## Target density of ScGaN2 (P3m1): search over the biaxial strain in the (0001) plane

This search seeks the biaxial strain in the (0001) plane for which the density of ScGaN2 (P3m1) equals 4.71 g/cm³ within 0.01 g/cm³. All runs are PBEsol calculations in Quantum ESPRESSO 7.5. Only the settings -3, -1.5, 0, +1.5 and +3 % are available for calculation.

At 0 %, the first run yields 4.65 g/cm³. The search has so far given a value that is too low. We used the fact that stretching a crystal usually lowers its density to choose the next setting. That setting is −1.5 %. The result is 4.71 g/cm³. This is within the tolerance. The search is complete.